Among 11 crystals that contain gallium, the one with a minimum direct gap of 1.330 eV, within 0.090 eV, is sought. Candidates are calculated one after another with WC, using FLEUR. Structural relaxation preceded these calculations and was performed with r2SCAN. Known values of the mean atomic mass for all candidates are given in the table.

\begin{tabular}{lr}
\hline
candidate & mean atomic mass (u) \\
\hline
Sc4GaN5 (R-3m) & 32.0 \\
AlGa3P4 (P-43m) & 45.0 \\
ScGaIn2O6 (P-6m2) & 44.0 \\
ScGaN2 (R-3m) & 35.7 \\
GaP (wurtzite) & 50.3 \\
GaN (NiAs type) & 41.9 \\
GaN (wurtzite) & 41.9 \\
YScGa2N4 (I-4) & 41.2 \\
AlGa2Sb3 (P3m1) & 88.6 \\
Ga2In2Te3Se (Fmm2) & 103.9 \\
GaN (zinc blende) & 41.9 \\
\hline
\end{tabular}

Previous results for crystals that contain gallium show mean atomic mass and minimum direct gap varying in opposite directions in most cases, those with a higher mean atomic mass having a smaller minimum direct gap. This was used to direct the search.

For the first candidate, ScGaN2, the minimum direct gap comes out as 2.739 eV. This result is too high, so a crystal with a higher mean atomic mass is taken next: AlGa2Sb3, with 88.6 u. It gives 0.186 eV. This result is too low, so a crystal with a lower mean atomic mass is taken next: GaP, with 50.3 u. It gives 1.267 eV. As the result lies within the tolerance, the search ended with this crystal.